# Searching films with (110) faces that contain oxygen for a target ionisation energy

To identify which of 13 films with (110) faces that contain oxygen has an ionisation energy of 7.601 eV within 0.100 eV, we calculate the candidates one at a time with PBEsol in the unnamed code.

The following table gives the mean nearest-neighbour distance of each candidate as obtained in earlier calculations.

```
candidate	crystal structure	film	mean nearest-neighbour distance (Å)
Ca2Ge3O8(110)	C2/m	5.1 Å	1.845
ZnCuO2(110)	–	8 Å, Cu at the surface	1.882
Mg2As2O7(110)	C2/m	5.1 Å	1.748
Bi2SeO6(110)	Ccce	8.0 Å	1.896
TaBO4(110)	I4_1/amd	13.2 Å	1.569
Sr2HfSiO6(110)	Fm-3m	8.2 Å	1.950
Th5Si5S4O16(110)	–	13 Å, S at the surface	1.829
MgZnO2(110)	P4/mmm	8.5 Å	2.107
Lu2Si2O7(110)	C2/m	5.3 Å	1.726
MgVO3(110)	Cmcm	14.0 Å	1.792
HfSiO4(110)	I4_1/amd	11.6 Å	1.716
Ca2Ti2MnO8(110)	C2/m	5.2 Å	1.899
TaCrO4(110)	I4_1md	4.6 Å	1.865
```

The choice follows a trend from earlier results for films with (110) faces that contain oxygen: those with a larger mean nearest-neighbour distance mostly show a lower ionisation energy.

A first calculation for TaCrO4(110) gives 5.741 eV. Being below the target, this points to a crystal with a smaller mean nearest-neighbour distance, and HfSiO4(110), at 1.716 Å, yields 7.923 eV. The straight line through the last two results meets the target at a mean nearest-neighbour distance of about 1.738 Å, so Mg2As2O7(110), with 1.748 Å, comes next. It gives 7.666 eV. The result identifies this crystal as the one sought.